Among 15 crystals of space group F-43m, one with a maximum zone-centre phonon frequency without LO shift of 471.99 cm⁻¹, within 40.00 cm⁻¹, is to be found. Candidates are calculated one at a time with PBE in GPAW.

Earlier calculations give the following values of mean nearest-neighbour distance for the candidates.

```
candidate,mean nearest-neighbour distance (Å)
Zr5SiN8,2.02
CsRbVF6,2.17
KIO4,2.11
Li2GaRh,2.60
Li2InTl,3.03
Na2InTl,3.26
Mg2AuGe,2.92
Mg2CuGe,2.84
LiAl5S8,2.34
SnSiO4,1.68
TiSiO4,1.67
RbClO4,1.78
CsKSnCl6,2.75
CsRbSiF6,2.05
K2InTl,3.53
```

Previous results for crystals of space group F-43m indicate that a larger mean nearest-neighbour distance mostly comes with a lower maximum zone-centre phonon frequency without LO shift. Candidates were chosen with this in mind. A first calculation, for CsKSnCl6, gives 285.71 cm⁻¹. The result is too low, so a crystal with a smaller mean nearest-neighbour distance is taken next: LiAl5S8, with 2.34 Å. It gives 458.67 cm⁻¹. The crystal sought has been found.